Which share of Sn replaced by Si gives GeSn (Pmma) a density of states near the Fermi level of 0.036 states/eV per atom, within 0.005 states/eV per atom? Calculations with PBE, carried out in the unnamed code, settle this. Calculations are available only at 0, 25, 50 and 75 %.

At 25 %, the first calculation gives 0.085 states/eV per atom. This value is too high. One run does not show which way to move, so a second run is made at 75 %. It gives 0.033 states/eV per atom. The target of 0.036 states/eV per atom is thus met within the tolerance. The search ends after two runs. The exact target of 0.036 states/eV per atom would correspond to about 72.1 %, by interpolation between the runs.